Searching crystals of space group I-4 for a chosen band gap

Here the task was to find, among 15 crystals of space group I-4, a crystal with a band gap of 3.349 eV (tolerance 0.100 eV). We worked through them one by one with PBE calculations in SIESTA. Before any of this, the crystal structures had been relaxed with PBEsol. We already had the mean atomic mass for each candidate, as the table below shows.

```
candidate,mean atomic mass (u)
SrCaTiPbO6,47.88
AgAuRe2O8,67.10
SrCaHfSnO6,52.09
InCdSbS4,68.18
MgZn4O5,36.58
SiGe5N8,35.95
ZrTi2SnO8,36.14
ScCdSbS4,58.20
ScTaGe2O8,41.60
ZrSi5N8,24.55
LaAgW2Se8,103.85
ScNbGe2O8,34.26
Mg2SiSnN4,31.43
LiAuRe2O8,58.69
Ga2CdS4,54.30
```

For crystals of space group I-4, earlier results suggested that when the mean atomic mass was higher, the band gap was mostly smaller. That steered the choice.

1. We picked ScNbGe2O8 to start with, and it came out at 2.912 eV.
2. To bring the value up, the next pick had a lower mean atomic mass. It was ZrSi5N8, whose mean atomic mass was 24.55 u, and the result was 3.301 eV.

So this was the crystal we had been looking for.